## Tuning the lattice parameter a of GaP (zinc blende) by share of P replaced by Se

The aim here is to find the share of P replaced by Se at which GaP (zinc blende) has a lattice parameter a of 5.4529 Å, to within 0.0040 Å. The runs were done with PBEsol+D3(BJ) in GPAW. Bear in mind that we can only look at 0, 6.25, 12.5 and 25 %, since those are the settings for which runs can be done here.

The search begins at 0 %, which gives 5.4406 Å. The first run sat at one end of the available settings and its value came out too low. That leaves only the settings on one side, so the next run uses 12.5 %, which gives 5.4820 Å. A straight line through the last two runs reaches the target at about 3.7 %. The nearest available setting is 6.25 %, which gives 5.4554 Å. The search is finished: the result lies within the tolerance, reached in three runs.